Which of 10 crystals of space group Pm-3m reaches a density of 6.8 g/cm³, within 0.3 g/cm³? To answer this, I computed the density of one candidate at a time with PBE in the unnamed code.

I list below the mean atomic mass of each candidate, which is known in advance.

| candidate | mean atomic mass (u) |
|---|---|
| BeB12 | 11 |
| Cs3LiCd | 104 |
| Mg3CdS4 | 39 |
| TiIn4 | 101 |
| BeAl6 | 24 |
| CuMo4 | 89 |
| Na4Ru | 39 |
| W3MoB | 132 |
| Os3H8 | 53 |
| Cd3NiO | 82 |

Earlier results for crystals of space group Pm-3m show that those with a higher mean atomic mass mostly have a higher density. I used this trend to guide the choice of candidates.

The first candidate was W3MoB, for which I obtained a density of 14.8 g/cm³.

The value exceeds the target. I therefore chose a candidate with a lower mean atomic mass, namely Os3H8 (53 u), and obtained 6.7 g/cm³.

With this result inside the tolerance, I identified this crystal as the one sought.